Using GFN1-xTB in tblite 0.8.0, the biaxial strain in the (001) plane was adjusted from run to run to bring the volume per atom of Ag5Cl4F (I4/mmm) to 21.9 Å³, within 0.1 Å³. The available settings are limited to -1.2, 0, +1.2 and +2.4 %.

At +1.2 %, the starting point, the result is 22.3 Å³.

It is known that stretching a crystal usually gives it more volume. As the value at this point was too high, 0 % was chosen next and returned 21.9 Å³. This is within the tolerance of the target, so the search ends here.